# Tuning the density of states near the Fermi level of PtTeSe (P-3m1) by thickness of a film with (10-10) faces

At which thickness of a film with (10-10) faces does the density of states near the Fermi level of PtTeSe (P-3m1) reach 0.348 states/eV per atom, within 0.010 states/eV per atom? Calculations with PBEsol in VASP 6.6.1 answer this. The data set covers 6.8, 10.2, 13.6 and 17 Å and no other settings.

The first run, at 6.8 Å, gives 0.177 states/eV per atom. The first run used a setting at one end of the range. Its result was too low. Only settings on one side are left. The next run uses 10.2 Å and gives 0.300 states/eV per atom. The last step went the right way but not far enough. The next run is at 13.6 Å, further on. It gives 0.355 states/eV per atom. That is within the tolerance. In total the search took three runs.